Using PBE in SIESTA, we calculate the Debye temperature of 14 crystals with the antifluorite structure one by one until we find a value within 20 K of 444 K.

Each candidate's mean atomic mass is known beforehand and appears in the table below.

| candidate | mean atomic mass (u) |
|---|---|
| Al2Cu | 39 |
| Mg2Si | 26 |
| Mg2Pt | 81 |
| Zn2Pt | 109 |
| Al2Pt | 83 |
| In2Pt | 142 |
| Mg2Ge | 40 |
| Mg2Sn | 56 |
| K2O | 31 |
| Ir2P | 138 |
| In2Cd | 114 |
| Ga2Pt | 112 |
| Al2Au | 84 |
| Li2O | 10 |

Among crystals with the antifluorite structure, a higher mean atomic mass has mostly gone with a lower Debye temperature in earlier results, and this guides which candidate to try next.

We start with Mg2Pt. It gives 239 K. Too low. We move to a crystal with a lower mean atomic mass, namely Al2Cu (39 u), which gives 487 K. According to a straight line through the two most recent results, the target corresponds to a mean atomic mass of about 46 u. The candidate closest to this value is Mg2Ge, with 40 u, and it produces 435 K. This crystal falls within the tolerance of the target, so the search ends with it.